The uniaxial stress of CuPt3 (Pmmm) is calculated at several values of strain along [001] under uniaxial stress with PBE in VASP 6.6.1, until it reaches 3.389 GPa to within 0.500 GPa. The settings open to calculation are limited to -2.4, -1.2, +1.2 and +2.4 %.

A first run at -2.4 % yields -6.078 GPa. At this stage the result is too low. It is known that more stretching needs more tensile stress, so the search moved to +1.2 %, which gave 1.937 GPa.

The last two runs, joined by a straight line, reach the target at approximately +1.9 %. The next run is therefore at +2.4 %, which gives 3.241 GPa. The result is within the tolerance, and no further runs are needed.